The minimum direct gap of KBrO3 (R3m) is to be brought to 5.102 eV, within 0.030 eV, by choice of the thickness of a film with (11-20) faces. Runs at several settings are calculated with r2SCAN in the unnamed code. Runs can be performed at the following settings only: 5.9, 8.9, 11.8 and 14.8 Å.

At 11.8 Å, a value of 4.575 eV is found in the first run.

This lies below the target. To see which way to go, a second run is made at 5.9 Å, which gives 5.113 eV. This result is accepted, as it falls within the tolerance of the target. The search required two runs.